### Matching a chosen density among crystals that contain tellurium: a worked exercise

Our target is a density of 2.237 g/cm³, with a tolerance of 0.200 g/cm³. The candidates are 13 crystals that contain tellurium. We compute their densities one by one with r2SCAN+D3(BJ) in the unnamed code. The following table lists the mean atomic mass of each candidate, which is known beforehand.

| candidate | structure | mean atomic mass (u) |
|---|---|---|
| TeH6C8 | P2_1 | 15 |
| AsTeI | P3m1 | 110 |
| TeH8C13 | P2/c | 13 |
| MgHg4Te5 | I-4m2 | 146 |
| ScSbTe2Se | R3m | 100 |
| WMoTe2S2 | Cm | 100 |
| ZrHf2Te2Se2S2 | C2 | 103 |
| Mg8TeSeS6 | Pm | 37 |
| Ti2TeSe2S | P3m1 | 69 |
| ScAlTe3 | P3m1 | 91 |
| SbTeI | P3m1 | 125 |
| Tl4TeSeC2 | R3m | 131 |
| TeH2C6S2I2 | P-1 | 40 |

For crystals that contain tellurium, earlier results link the mean atomic mass to the density. A higher mean atomic mass mostly comes with a higher density. The search follows this trend. The first candidate is TeH8C13. Its density comes out as 1.932 g/cm³. The result falls short of the target. The next candidate should have a higher mean atomic mass. We take TeH6C8, whose mean atomic mass is 15 u, and obtain 2.156 g/cm³. That is close enough to 2.237 g/cm³. This crystal is our answer.